**Matching a wanted maximum zone-centre phonon frequency without LO shift among crystals that contain aluminium**

Goal: find which of 16 crystals that contain aluminium has a maximum zone-centre phonon frequency without LO shift of 499.53 cm⁻¹, within 20.00 cm⁻¹. Candidates are calculated one at a time with PBEsol in the unnamed code. Earlier calculations have already provided the mean nearest-neighbour distance of every candidate:

```
candidate    structure  mean nearest-neighbour distance (Å)
ScAlO3            R-3c                                1.911
BaZrAl2O6          R32                                1.990
AlInAu6         P4/mmm                                2.848
GaAlP2            P3m1                                2.359
Al2O3             R-3c                                1.861
Al2SbAs         P4/mmm                                2.742
Al3RhIr2        P4/mmm                                2.579
La2ScAlO6         C2/m                                2.019
AlGa4InN6         Cmmm                                2.077
AlAgS2        P6_3/mmc                                2.347
Lu2ScAlO6         C2/m                                1.972
BaHfAl2O6          R32                                1.989
Al2O3             C2/m                                1.791
AlP        zinc blende                                2.369
AlAgSe2       P6_3/mmc                                2.468
Y2ScAlO6          C2/m                                1.981
```

The choice is guided by earlier results for crystals that contain aluminium: there, a larger mean nearest-neighbour distance mostly means a lower maximum zone-centre phonon frequency without LO shift.

We start with Lu2ScAlO6. Its maximum zone-centre phonon frequency without LO shift comes out as 722.19 cm⁻¹. Since the value is too high, we pick AlAgS2, whose mean nearest-neighbour distance is larger at 2.347 Å. The result is 490.33 cm⁻¹. That matches the target of 499.53 cm⁻¹, so this crystal is the one sought. The search ends after two runs.